For ScInN2 (P4/mmm), we want the biaxial strain in the (001) plane at which its mean nearest-neighbour distance equals 2.2662 Å within 0.0030 Å. Runs with PBEsol in SIESTA settle this. The settings available for the runs were -3, -2, -1 and 0 %, and no others.

The search begins at -3 %, with a result of 2.2189 Å. The value so far is too low. Since stretching a crystal usually moves its atoms apart, the next setting should lie on the side that corrects this, so we try -2 %, which gives 2.2418 Å. A straight line through the last two runs reaches the target at about -0.9 %. The nearest available setting is -1 %, which gives 2.2647 Å. Since the result now agrees with the target within the tolerance, no further runs are needed.